For AlN (zinc blende), we want a volume per atom of 11.1 Å³ (within 0.2 Å³) and ask which share of Al replaced by In gives it. Calculations with PET-MAD-S 1.6 in UPET 0.3.1 were used to find out. Only the settings 0, 25, 50, 75 and 100 % were possible for the runs.

The run at 50 % comes out at 12.8 Å³. This is too high, and one run cannot tell us which way to go, so we tried 100 % next. It gives 15.6 Å³. From a straight line through the last two runs we expect the target at about 20 %. The nearest setting is 25 %, giving 11.6 Å³. We moved in the right direction, just not far enough. Going on to 0 % gives 10.4 Å³. The target of 11.1 Å³ lies between the results for 0 % and 25 %, which are neighbouring settings, but neither result is within the tolerance. The closest one is 25 % with 11.6 Å³. A straight line between the two results would reach the target at about 15 %.